The target is a maximum zone-centre phonon frequency without LO shift of 225 cm⁻¹, with a tolerance of 20 cm⁻¹, among 15 crystals that contain tantalum. Each candidate is calculated separately with SevenNet-l3i5 in SevenNet 0.13.0. The table lists the mean nearest-neighbour distance for each candidate, as obtained in earlier calculations.

\begin{tabular}{lrr}
\hline
candidate & structure & mean nearest-neighbour distance (Å) \\
\hline
Zr2TaNb2N5 & Imm2 & 2.2214 \\
Hf2TiTaO8 & Pmm2 & 2.0143 \\
TaAlPb2O6 & Amm2 & 2.1106 \\
Ta3Al4Ni2 & C222 & 2.6243 \\
TaNbH2O6 & R-3 & 1.5647 \\
KTaO3 & cubic perovskite & 2.1548 \\
TiTaNbSi6 & P2 & 2.5644 \\
TaAl5CuW & P4/mmm & 2.6724 \\
TaNbMo2 & P2/m & 2.7710 \\
Na2Ta2S3O3 & R3 & 2.2233 \\
YTaS4 & C2/c & 2.4352 \\
TaNb3Ge4Sb2As2 & I4mm & 2.7203 \\
Ta2NbV2C5 & Immm & 2.1810 \\
TaSi7Ge4C4 & P3m1 & 2.1362 \\
TaCo2Ru & P4/mmm & 2.6512 \\
\hline
\end{tabular}

Earlier results for crystals that contain tantalum show that those with a larger mean nearest-neighbour distance mostly have a lower maximum zone-centre phonon frequency without LO shift. That guides the choice of the next candidate.

The first candidate is YTaS4, with a maximum zone-centre phonon frequency without LO shift of 413 cm⁻¹. That is too high, so the next pick has a larger mean nearest-neighbour distance: TaCo2Ru, with 2.6512 Å. It gives 222 cm⁻¹. With this result inside the tolerance, the search is complete after two runs.